The task: find the biaxial strain in the (100) plane at which Ni2Ge (Pnma) has a volume per atom of 11.551 Å³, give or take 0.009 Å³. Calculations with WC, run in SIESTA 5.4.2, will answer it. You cannot pick any value you like here. Runs are possible at -3, -2, -1 and 0 %, and at no other settings.

At -2 %, the first run comes out at 11.488 Å³. So far the value is too low. Since stretching a crystal usually gives it more volume, the next setting should lie on the side this points to, so we try -1 %. It gives 11.554 Å³. This result is close enough to the target of 11.551 Å³, and the search stops here after two runs.